This section searches 8 crystals of space group Cm that contain nitrogen for a crystal with a band gap of 1.8 eV, allowing a deviation of 0.1 eV. Calculations with WC in SIESTA are carried out for one candidate after another. Before these calculations, the structures had been relaxed with PBEsol.

Before the search, the mean atomic mass of all candidates is known. The values are given below.

\begin{tabular}{lr}
\hline
candidate & mean atomic mass (u) \\
\hline
Zr8C3N5 & 52.2 \\
GaAl3N4 & 25.8 \\
TiTa2Nb3N6 & 64.4 \\
Sc3AlB2N6 & 22.3 \\
Sc3AlGaBN6 & 27.2 \\
Ti3NbCN3 & 36.3 \\
AlGaInN3 & 42.3 \\
ScAl6InN8 & 27.1 \\
\hline
\end{tabular}

For crystals of space group Cm that contain nitrogen, earlier results show a general trend: where the mean atomic mass is higher, the band gap is mostly smaller. This trend guides the choice.

1. For the first candidate, ScAl6InN8, the calculated band gap is 2.7 eV.
2. The result lies above the target, so the search turns to AlGaInN3, whose mean atomic mass of 42.3 u is higher. Its calculated value is 1.4 eV.
3. A straight line through the last two results places the target at a mean atomic mass of about 37.6 u. Of the remaining candidates, Ti3NbCN3 comes nearest, with 36.3 u, and it gives 0.0 eV.
4. The calculation for Ti3NbCN3 does not follow the expected trend and takes the result further from the target. This indicates that more than the mean atomic mass is involved, and the search carries on. Because the last result is too low, the search moves to a crystal with a lower mean atomic mass, namely Sc3AlGaBN6 (27.2 u). The result is 1.9 eV.

This crystal meets the target of 1.8 eV within the tolerance, and the search ends after four runs.